To find the biaxial strain in the (0001) plane that brings the volume per atom of MoSeS (P3m1) to 18.01 Å³ within 0.09 Å³, runs with PBE+D3(BJ) in GPAW are made at several settings. Runs could be performed at -3, -1.5, 0, +1.5 and +3 % and at no other settings.

The first run, at 0 %, gives 18.43 Å³. Here the value was too high, and stretching a crystal usually gives it more volume. The next setting chosen on that basis was -1.5 %, giving 17.98 Å³.

That result is within the tolerance, and no further runs were needed. Between the runs, interpolation gives about -1.40 % as the point where 18.01 Å³ is reached exactly.